**Finding the share of P replaced by As that gives AlGa3P4 (P-43m) a target mean nearest-neighbour distance**

For AlGa3P4 (P-43m), we search for the share of P replaced by As that gives a mean nearest-neighbour distance of 2.36 Å within 0.01 Å, using PET-MAD-S 1.6 in UPET. Runs exist only at the following settings: 0, 25, 50, 75 and 100 %.

The first run, at 75 %, gives 2.41 Å. Too high, but one run leaves the direction unknown. We therefore run at 25 %, which yields 2.38 Å. We keep the direction and extend the step to 0 %, which returns 2.36 Å. This lies within the tolerance, so the search stops.